Using MACE-MPA-0+D3(BJ) in MACE 0.3.16, we look for the pressure at which the volume per atom of HfSnSe2S2 (P3m1) equals 21.475 Å³ to within 0.090 Å³. Keep in mind that calculations are available only at 0, 1, 2 and 4 GPa, so the answer has to be one of these settings.

At 0 GPa, the first calculation yields 23.408 Å³.

So far the result is too high. Recall that pressure lowers the volume per atom. Following that, we try 1 GPa next and obtain 22.658 Å³.

The linear estimate through the last two runs is about 2.6 GPa. At 2 GPa, the nearest setting available, the result is 22.199 Å³.

A straight line through the last two runs reaches the target at about 3.6 GPa. The nearest available setting is 4 GPa, which gives 21.527 Å³.

The target is met within the tolerance, and the search is complete.